Calculations with r2SCAN in VASP 6.6.1 are used to locate the pressure at which the lattice parameter c of AlIn3Sb2N2 (Cmm2) equals 6.1169 Å to within 0.0050 Å. Runs are available only at 0, 1, 2 and 3 GPa.

The first run, at 2 GPa, gives 6.0505 Å. Because pressure usually shortens the lattice parameters, a value that is too low calls for a move toward 1 GPa. That run gives 6.0839 Å. A straight line through the last two runs reaches the target at about 0.0 GPa. The nearest available setting, 0 GPa, gives 6.1155 Å. The result matches the target of 6.1169 Å within the tolerance, so the search stops after three runs.